Runs with PBEsol in VASP are made on 14 films that contain zirconium, one candidate at a time, to find one with a density of states near the Fermi level of 1.31 states/eV per atom to within 0.04 states/eV per atom.

The table below gives the mean nearest-neighbour distance of every candidate, taken from earlier calculations.

```
candidate         crystal structure                     film  mean nearest-neighbour distance (Å)
ZrVC2(11-20)                   R-3m                    4.7 Å                               2.0659
ZrHf2TaSi4(100)                   –  11 Å, Ta at the surface                               2.6117
Zr2Hf3C5(001)                     –  12 Å, Zr at the surface                               2.2713
ZrHfN2(010)                    C2/m                    8.0 Å                               2.1586
Zr2GaBi(010)                   Amm2                    5.9 Å                               2.7928
ZrSi(010)                      Cmcm                    9.9 Å                               2.6411
ZrTi(100)                      Pmmn                    7.6 Å                               2.8386
Zr2Hf2C3N(11-20)               R-3m                    8.2 Å                               2.2039
MgZrGaRu(110)                 F-43m                    4.5 Å                               2.5922
ZrMoP(10-10)                  P-62m                   17.9 Å                               2.5542
Zr2InCo2(100)                P4/mbm                    3.5 Å                               2.4243
ZrHf3Ti2N6(100)                C2/m                    4.7 Å                               2.1320
ZrNi4As2(001)              P4_2/mnm                    9.3 Å                               2.3740
ZrRuSi2(010)                 Pmc2_1                    7.1 Å                               2.4763
```

The choice is steered by earlier results for films that contain zirconium, in which mean nearest-neighbour distance and density of states near the Fermi level mostly rise together, a larger mean nearest-neighbour distance going with a higher density of states near the Fermi level.

A first run on Zr2InCo2(100) returns a density of states near the Fermi level of 0.78 states/eV per atom. Below target, hence a candidate with a larger mean nearest-neighbour distance: Zr2GaBi(010), with 2.7928 Å, giving 1.10 states/eV per atom. The value falls short, so we pick ZrTi(100), with a larger mean nearest-neighbour distance of 2.8386 Å. Result: 1.33 states/eV per atom. This crystal meets the target of 1.31 states/eV per atom, so no further candidates need checking.